# Searching among crystals of four elements for a given maximum zone-centre phonon frequency without LO shift

We look among 9 crystals of four elements for one with a maximum zone-centre phonon frequency without LO shift of 904.53 cm⁻¹, within 7.00 cm⁻¹. The candidates are calculated one after the other with rigid-ion Morse, using LAMMPS.

Previous calculations provide the mean nearest-neighbour distance of each candidate, and the table below gathers them together.

| candidate | mean nearest-neighbour distance (Å) |
|---|---|
| Sc2ZnSiO6 (P2_1/c) | 1.8915 |
| Ti2SiSnO8 (Pmmm) | 1.9020 |
| MgSc2GeO6 (P2_1/c) | 1.9337 |
| Li2ZnGeO4 (C2/m) | 1.9503 |
| BaSc2SnO6 (R32) | 2.0720 |
| BaCaSn2O6 (Pmm2) | 2.1841 |
| Ba4Zr3SnO12 (P4/mmm) | 2.2557 |
| Mg2ZrSnO6 (Fm-3m) | 2.1808 |
| ZrSi2GeO8 (Pm) | 1.8120 |

Since earlier results for crystals of four elements show the maximum zone-centre phonon frequency without LO shift mostly to be lower when the mean nearest-neighbour distance is larger, the candidates are chosen with this in mind. The first candidate is BaCaSn2O6, whose maximum zone-centre phonon frequency without LO shift comes out as 799.42 cm⁻¹. As the result lies below the target, the next choice is MgSc2GeO6, with a smaller mean nearest-neighbour distance of 1.9337 Å. It gives 843.15 cm⁻¹. That is too low, so the next candidate is a crystal with a smaller mean nearest-neighbour distance: ZrSi2GeO8, whose mean nearest-neighbour distance is 1.8120 Å. It gives 989.84 cm⁻¹. The last two results, taken on a straight line, point to a mean nearest-neighbour distance of about 1.8828 Å. We therefore take Sc2ZnSiO6, whose mean nearest-neighbour distance of 1.8915 Å is nearest, and obtain 852.81 cm⁻¹. At this point the search stops. To fit, a crystal would need a mean nearest-neighbour distance somewhere between 1.8120 Å and 1.8915 Å, as the rule behind the search and the values obtained so far suggest. None of the untried candidates has a mean nearest-neighbour distance in that interval. The nearest value was 852.81 cm⁻¹, for Sc2ZnSiO6.